Selecting one of the crystals of space group R-3m by its density

Goal: a density of 4.865 g/cm³, within 0.200 g/cm³. Candidates: 11 crystals of space group R-3m. Method: PBE in the unnamed plane-wave code, one candidate per run.

Known in advance: the mean atomic mass of each candidate. Here it is:

| candidate | mean atomic mass (u) |
|---|---|
| GaSn | 94 |
| Mg4CdO5 | 29 |
| GeC | 42 |
| AlPd3Pb2 | 127 |
| Li2Ga4PtRh | 74 |
| FeNiSi4 | 38 |
| Y3InN4 | 55 |
| SnPb | 163 |
| Zr3Ta2C5 | 70 |
| PdPt | 151 |
| AlCoAg2 | 75 |

Earlier results for crystals of space group R-3m show that a higher mean atomic mass mostly goes with a higher density. This guides the choice. The first candidate is Li2Ga4PtRh. Its density comes out at 8.492 g/cm³. The result is above the target. Next: a crystal with a lower mean atomic mass, namely Mg4CdO5 (29 u). Result: 4.624 g/cm³. A straight line through the last two results reaches the target at a mean atomic mass near 32 u. The closest candidate still left is FeNiSi4 (38 u), which gives 4.802 g/cm³. The result is within the tolerance of the target. We have found the crystal.